Task: set the thickness of a film with (100) faces so that the minimum direct gap of CdCu2GeSe4 (I-42m) is 0.79 eV, within 0.01 eV. Method: PBEsol. Program: GPAW. These calculations start from structures relaxed with another method, r2SCAN. The choice of setting is limited to 5.7, 8.6, 11.5 and 14.3 Å.

The first run, at 8.6 Å, gives 0.74 eV. The value is too low. One run does not show the direction. A second run at 14.3 Å gives 0.60 eV. The last step went the wrong way. The next run is at 5.7 Å, on the other side. It gives 0.79 eV. The result is close enough to the target. No further run is needed.